Finding the pressure that gives Bi4Te4SeS (C2/m) a target lattice parameter c

Our aim is a lattice parameter c of 7.406 Å for Bi4Te4SeS (C2/m), within 0.010 Å. The setting to vary is the pressure, and each run is an LDA calculation in SIESTA. Runs can be done at 0, 2, 4, 6 and 8 GPa, but not at any setting in between or beyond.

The search begins at 6 GPa, with a result of 7.192 Å.

The value we have is too low, and we know that pressure usually shortens the lattice parameters. That points us to 2 GPa. This run gives 7.328 Å.

A linear estimate from the last two runs points to about −0.3 GPa. We use 0 GPa, the nearest setting we can run, and obtain 7.403 Å.

That falls close enough to 7.406 Å, and the search is done.